**Finding the pressure at which CoRuSi4 (P4/mmm) reaches the wanted change in volume per atom**

The task is to find the pressure giving CoRuSi4 (P4/mmm) a change in volume per atom of −7.998 %, to within 0.300 %. Runs are done with PET-OMat-S in UPET 0.3.1. The available settings are limited to 4, 8, 12 and 16 GPa.

The first result, at 8 GPa, is −4.541 %. The value is too high, but a single run cannot tell which way to move. At 12 GPa we get −6.408 %. A straight line through the last two runs reaches the target at about 15.4 GPa. The nearest available setting, 16 GPa, gives −8.102 %. This is within tolerance of the target, so the search ends.